Which of the crystals of two elements reaches the wanted effective electron mass

The aim is to find, among 8 crystals of two elements, one with an effective electron mass of 0.401 mₑ, within 0.008 mₑ. Candidates are calculated one after another with WC in Quantum ESPRESSO. The crystal structures were relaxed beforehand with PBEsol. Known values of the band gap, from earlier calculations, are listed for each candidate below.

```
candidate    structure  band gap (eV)
B6Sb              R-3m           2.03
HfO2            P2_1/c           4.00
GaP        zinc blende           1.43
B6P               R-3m           2.40
SiGe             P-3m1           0.39
GeO2            P3_221           3.37
InP        zinc blende           0.52
SnO2            P3_221           1.72
```

Among crystals of two elements, a larger band gap mostly goes with a larger effective electron mass, according to earlier results. The search uses this as a guide.

InP is calculated first. The result is 0.042 mₑ. Since the value is too low, B6Sb is chosen next for its larger band gap, 2.03 eV. It gives 0.219 mₑ. The last two results, on a straight line, point to a band gap of about 3.58 eV. Among those left, GeO2 is closest with 3.37 eV. Its result is 0.405 mₑ. This crystal meets the target, which ends the search after three runs.